**Selection of a crystal by minimum direct gap from crystals of space group C2**

To identify which of 12 crystals of space group C2 reaches a minimum direct gap of 8.074 eV, within 0.200 eV, the candidates are calculated in turn with GLLB-SC in GPAW 26.7.0. Prior to these calculations, the structures had been relaxed with PBEsol. The table below gives the mean atomic mass, which is known beforehand for each candidate.

```
candidate,mean atomic mass (u)
YSc2Ga3N6,39.34
SiSnSe4,77.11
Zr3Si3N8,33.57
HfTiSe2S2,74.74
MgHgSnSe2S2,80.81
TeSe5,87.08
Sb4Te3Se3,110.68
Si2SnO6,30.10
LiAgP2S6,36.91
WSi3O8,33.01
ZrSi2GeO8,29.00
Zn2Sn2AsP3,67.00
```

It is known from earlier results for crystals of space group C2 that the minimum direct gap is mostly smaller when the mean atomic mass is higher. The search is directed accordingly. The search starts with MgHgSnSe2S2, giving 2.522 eV. The result falls short of the target, and a candidate with a lower mean atomic mass is therefore chosen, namely ZrSi2GeO8 (29.00 u). It yields 7.960 eV. The crystal sought is thus found after two runs.